To find which of 12 films that contain aluminium has an electron affinity of 2.635 eV within 0.070 eV, calculations with PBEsol in GPAW were carried out candidate by candidate. The following table gives the band gap of the candidates, taken from earlier calculations.

```
candidate	crystal structure	film	band gap (eV)
AlInAs2(11-20)	P3m1	8.3 Å	1.417
LiAlH4(110)	P-43m	5.7 Å	4.372
SrAlGaSe4(100)	P4/nbm	11.5 Å	1.996
LiAlBr4(100)	Cmmm	12.6 Å	0.541
Al3InN4(11-20)	P3m1	8.0 Å	1.411
AlIn4As3P2(100)	C2	18.7 Å	0.909
AlInP2(11-20)	P3m1	18.0 Å	1.241
Al2GaAs3(100)	Imm2	8.0 Å	1.021
AlIn3N4(11-20)	P3m1	5.1 Å	0.469
AlGa5P6(010)	Cm	5.8 Å	0.336
Al2O3(010)	Pbcn	9.6 Å	2.541
Al5As4P(100)	Imm2	6.0 Å	0.222
```

For films that contain aluminium, earlier results indicate that the electron affinity is mostly smaller where the band gap is larger. This was taken into account when the candidates were chosen. A value of 3.891 eV was obtained for the first candidate, AlInAs2(11-20). The target having been exceeded, Al2O3(010) was chosen for its larger band gap of 2.541 eV. Its calculation gave 3.893 eV. The calculation for Al2O3(010) contradicted the rule of thumb by moving away from the target. Other factors besides the band gap are therefore involved, and the search was continued. As the value exceeded the target, LiAlH4(110), whose band gap is larger at 4.372 eV, was calculated next and gave 2.600 eV. This crystal is thus the one that was looked for, and no further candidates were calculated.